# Which thickness of a film with (11-20) faces gives MgSiN2 (P3m1) the wanted surface energy

For MgSiN2 (P3m1), we look for the thickness of a film with (11-20) faces at which the surface energy equals 1.4 J/m² to within 0.1 J/m². Each run uses PBEsol in VASP. The available runs cover 4.6, 6.2, 7.7 and 9.3 Å and no other settings.

The first run, at 9.3 Å, gives 0.9 J/m². Run one was made at the edge of the available settings. Its value was too low, which leaves settings on one side only. Setting 6.2 Å comes next and gives 1.1 J/m².

The change was in the right direction but too small. The next run, at 4.6 Å, yields 1.4 J/m². With this, the target is met and the search is complete.